Tuning the volume per atom of ZrSnO3 (P4mm) by strain along [110] under uniaxial stress

Question: at which strain along [110] under uniaxial stress does the volume per atom of ZrSnO3 (P4mm) reach 14.391 Å³, within 0.004 Å³? The answer is obtained from r2SCAN calculations in GPAW. Calculations are available only at -1, -0.5, 0, +0.5 and +1 %.

At +0.5 %, the calculation yields 14.435 Å³. The result is too high. The next setting, 0 %, was taken on the side indicated by the fact that stretching a crystal usually gives it more volume. It gave 14.414 Å³.

By a linear estimate from the two latest runs, the target lies at about −0.55 %. The run is made at −0.5 %, the nearest possible setting, and gives 14.394 Å³. The deviation from the target 14.391 Å³ is within the tolerance, so the search stops here.